A search over biaxial strain in the (001) plane for a target band gap in GeSnSeS3 (P1)

We want to find the biaxial strain in the (001) plane at which GeSnSeS3 (P1) has a band gap of 2.30 eV, to within 0.01 eV. The calculations are done with r2SCAN in VASP 6.6.1. The runs can only be carried out at the following settings: -1.5, 0, +1.5 and +3 %.

We start at 0 % and obtain 2.34 eV. That is too high. With one run we cannot tell which way to go, so a second run is made at +3 %. It gives 2.39 eV. The last two runs, joined by a straight line, point to roughly -2.4 %. At -1.5 %, the nearest setting available, the result is 2.30 eV. This lies within the tolerance around the target of 2.30 eV, so the search ends after three runs.

For reference, all runs are collected in the following table in the order they were carried out.

```json
[
  {"strain (%)": 0, "band gap (eV)": 2.34},
  {"strain (%)": 3, "band gap (eV)": 2.39},
  {"strain (%)": -1.5, "band gap (eV)": 2.30}
]
```